The strain normal to the plane of PbTe (rock salt) should come to -0.040 % (tolerance 0.007 %). The biaxial strain in the (001) plane is varied, and each setting is calculated with PBEsol in VASP 6.6.1. The available settings are -1, -0.5, +0.5 and +1 %, and no others can be run.

Beginning with -0.5 %, the value comes out at 0.038 %.

Current value too high. As a crystal that is stretched in a plane usually gets thinner across it, +1 % is the setting to try now. It gives -0.074 %.

Drawing a straight line through the two latest results points to roughly +0.54 %. At +0.5 %, the nearest setting, the value is -0.038 %.

This meets the target of -0.040 %. Search ends.